At which biaxial strain in the (0001) plane does the volume per atom of K5AgS3 (P-62m) come to 33.833 Å³, within 0.050 Å³? We answer this with PBE calculations in GPAW. The available settings are 0, +0.5, +1 and +1.5 %. No others can be used.

We start at 0 %. The result is 33.523 Å³. The value so far is too low. We know that stretching a crystal usually gives it more volume. The next setting is therefore +1 %. It gives 34.190 Å³.

A straight line through the last two runs reaches the target at about +0.46 %. The nearest available setting is +0.5 %. It gives 33.855 Å³. The run at +0.5 % gives 33.855 Å³, which meets the target. In total, three runs were made.